At which biaxial strain in the (110) plane does the minimum direct gap of HfPtGe (half-Heusler) come to 1.535 eV, within 0.040 eV? Calculations with r2SCAN, run in VASP, are used to find out. Structural relaxation was carried out separately, with PBEsol, before these values were calculated. The settings open to calculation are limited to -1, 0, +1 and +2 %.

The initial calculation, at 0 %, returns 1.657 eV.

The result exceeds the target, and a second point is needed to see which way to go. At -1 % the value is 1.670 eV.

The last step went the wrong way, so the next run is at +1 %, on the other side. It gives 1.437 eV.

No setting meets the tolerance. The target of 1.535 eV lies between the results for the neighbouring settings 0 % and +1 %, but neither is close enough. The nearer is +1 %, with 1.437 eV, and a straight line between the two results reaches the target at about +0.6 %.